Biaxial strain in the (11-20) plane as a means of fixing the mean nearest-neighbour distance of InBSbN (P3m1)

This experiment determines, with PBE in the unnamed code, the biaxial strain in the (11-20) plane at which InBSbN (P3m1) has a mean nearest-neighbour distance within 0.001 Å of 1.902 Å. Calculations can be carried out at the following settings only: -0.75, 0, +0.75 and +1.5 %.

The first run is made at 0 % and gives 1.907 Å. The current result is too high. It is known that stretching a crystal usually moves its atoms apart, so the search moves to −0.75 %, where the value is 1.902 Å. The result agrees with the target of 1.902 Å to within the tolerance, so the search is complete after two runs.